This section determines the pressure at which Ge3N4 (P31c) attains a maximum zone-centre phonon frequency without LO shift of 913.1 cm⁻¹, within 4.0 cm⁻¹, using PET-MAD-S 1.6 calculations carried out in UPET. Calculations are available at 0, 4, 8 and 16 GPa and at no other settings.

A first calculation is made at 0 GPa and returns 886.8 cm⁻¹.

The first run was placed at one end of the range of settings, and its result came out too low. Only settings on one side are left to try, so the search moves to 8 GPa, which gives 935.5 cm⁻¹.

A straight line through the last two runs reaches the target at about 4.3 GPa. The nearest available setting is 4 GPa, which gives 912.2 cm⁻¹.

Since this falls within the tolerance, the search is complete.